# Searching crystals of three elements for a wanted degree of spin polarisation near the Fermi level

This search covers 13 crystals of three elements. The target is a degree of spin polarisation near the Fermi level of 45 %, within 4 %. We run RPBE in SIESTA for one candidate at a time. For each candidate, the mean nearest-neighbour distance is known from earlier work. Here are the values.

```
candidate,structure,mean nearest-neighbour distance (Å)
Fe2CoPd,P4/mmm,2.54
BaCo2As2,I4/mmm,2.59
NiAg2O2,R-3m,2.26
FeCo2Ni,P4/mmm,2.50
FeNiIr2,P4/mmm,2.63
TaCrO4,Cmmm,2.00
ZrCoF6,Fm-3m,2.04
MnCoO2,R-3m,2.19
CoNiO2,R-3m,2.12
NbCrO4,Cmmm,2.00
MnFePt6,P4/mmm,2.78
ZrCrF6,Fm-3m,2.05
TiTaO4,Cmmm,2.02
```

Among crystals of three elements, the degree of spin polarisation near the Fermi level is mostly lower where the mean nearest-neighbour distance is larger. This is known from earlier results. We choose candidates with it in mind.

1. First we calculate Fe2CoPd. Its degree of spin polarisation near the Fermi level is 56 %.
2. The value is above the target. So the next crystal should have a larger mean nearest-neighbour distance. FeNiIr2 has 2.63 Å, and it gives 10 %.
3. A straight line through the last two results reaches the target at a mean nearest-neighbour distance of about 2.56 Å. The nearest remaining candidate is BaCo2As2, with 2.59 Å. We get 30 %.

Result of the search: none. The wanted crystal should have a mean nearest-neighbour distance above 2.54 Å and below 2.59 Å. This follows from the search rule and the results so far. But no candidate we have not yet tried is in that range. The closest we got was 56 %, for Fe2CoPd.